For Ti3AlN (Pm-3m), the pressure is sought at which the minimum optical phonon frequency comes to 175 cm⁻¹, with a tolerance of 1 cm⁻¹. Each run uses PBEsol+U as implemented in Quantum ESPRESSO. The available runs are restricted to the settings 0, 1.5, 3 and 6 GPa.

The first run, at 0 GPa, gives 166 cm⁻¹. Because the initial run was made at the extreme setting and its value was too low, the search could continue in one direction only. At 1.5 GPa the value is 171 cm⁻¹. Drawing a straight line through the two most recent results gives about 2.7 GPa for the target. The run at 3 GPa, the nearest available setting, gives 172 cm⁻¹. The last two results, joined by a straight line, reach the target at roughly 7.5 GPa. At 6 GPa, the nearest available setting, the result is 175 cm⁻¹. This lies within the tolerance, and the search is complete after four runs.